Exercise: screening crystals that contain copper by minimum direct gap

Which of 11 crystals that contain copper has a minimum direct gap of 1.2 eV, within 0.1 eV? The minimum direct gap is calculated with SCAN in GPAW, one candidate at a time. These calculations start from structures that had already been relaxed with PBEsol.

For each candidate, the mean atomic mass is known in advance. It is listed here.

| candidate | structure | mean atomic mass (u) |
|---|---|---|
| ScAlCu2O4 | P-3m1 | 32.88 |
| LiTa2CuO6 | R32 | 52.84 |
| Li2CuCl3 | P-3m1 | 30.63 |
| Sc2Cu2SeS3 | C2 | 49.02 |
| InCuO2 | R-3m | 52.59 |
| Cu2ZnSnS4 | Pmn2_1 | 54.93 |
| ScInCu2O4 | P-3m1 | 43.86 |
| Li2CuI3 | P-3m1 | 76.35 |
| Cu2ZnSnS4 | I-42m | 54.93 |
| GaInCu2O4 | P2/m | 46.95 |
| AlInCu2O4 | P-3m1 | 41.61 |

Since earlier results for crystals that contain copper show the minimum direct gap mostly falling as the mean atomic mass rises, we choose candidates with this in mind. We start with ScAlCu2O4. The calculation gives 2.5 eV. The result is above the target. The next candidate should have a higher mean atomic mass, so we take InCuO2 (52.59 u) and obtain 1.2 eV. Since this crystal meets the target, the search is finished after two runs.